Calculations at the PBEsol level in VASP are used here to find at which biaxial strain in the (0001) plane the in-plane stress of NaCoO2 (R-3m) equals -7.50 GPa, within 0.80 GPa. At present, the calculations can be carried out at -2, -1, +1 and +2 % only.

At +1 %, the first result is 3.64 GPa.

At present the value is too high. Physics tells us that more stretching needs more tensile stress, so -1 % comes next. Its result is -3.86 GPa.

A straight line through the last two runs reaches the target at about -2.0 %. The nearest available setting is -2 %, which gives -7.94 GPa.

That is close enough to -7.50 GPa, and the search stops after three runs.